## Te (P3_221): locating a target volume per atom as a function of pressure

The pressure required for the volume per atom of Te (P3_221) to reach 31.343 Å³, within a tolerance of 0.060 Å³, is located by a series of LDA runs in CP2K. Only the settings 0, 0.5, 1 and 1.5 GPa were accessible to the calculations.

An initial run at 0 GPa yields 32.123 Å³. Because pressure lowers the volume per atom and the current value was too high, 1 GPa was chosen for the next run, giving 31.336 Å³. The target of 31.343 Å³ is thus met within the tolerance, and no further runs were required. The setting corresponding to exactly 31.343 Å³ is estimated by interpolation at roughly 0.991 GPa.